**Finding the pressure that gives TaNb4N5 (C2/m) a chosen mean nearest-neighbour distance**

We seek the pressure at which TaNb4N5 (C2/m) has a mean nearest-neighbour distance of 2.155 Å, within 0.001 Å. The calculations use r2SCAN in VASP 6.6.1. Only the following settings can be computed: 0, 5, 10 and 15 GPa.

First run: at 10 GPa, the value is 2.145 Å. The value so far is too low. We know that pressure usually brings the atoms closer together. The next setting is therefore 0 GPa. It gives 2.165 Å.

From the last two runs, a straight line gives about 5.0 GPa. We take 5 GPa, the nearest setting. It returns 2.155 Å. This is within the tolerance. The search ends.

The table lists every run described above, in the order in which it was made.

| pressure (GPa) | mean nearest-neighbour distance (Å) |
|---|---|
| 10 | 2.145 |
| 0 | 2.165 |
| 5 | 2.155 |